For V (bcc), the pressure giving a mean nearest-neighbour distance of 2.5709 Å, to within 0.0040 Å, was sought through a series of calculations with r2SCAN+rVV10 in VASP 6.6.1. At no setting other than 0, 5, 10 and 20 GPa was a run possible.

A first calculation at 0 GPa yielded 2.5791 Å. 10 GPa was tried next and gave 2.5397 Å. It had been chosen because the value was too high and because pressure usually brings the atoms closer together. Next came 5 GPa, between 0 GPa and 10 GPa, whose results lay on either side of the target. It gave 2.5586 Å. Neither 0 GPa nor 5 GPa gave a result within the tolerance, although the two settings were neighbours and their results enclosed the target of 2.5709 Å. Of the two, 0 GPa was closer, with 2.5791 Å. The target would have been reached at about 2.0 GPa on a straight line between them.

The runs described above are listed below in the order in which they were made.

| pressure (GPa) | mean nearest-neighbour distance (Å) |
|---|---|
| 0 | 2.5791 |
| 10 | 2.5397 |
| 5 | 2.5586 |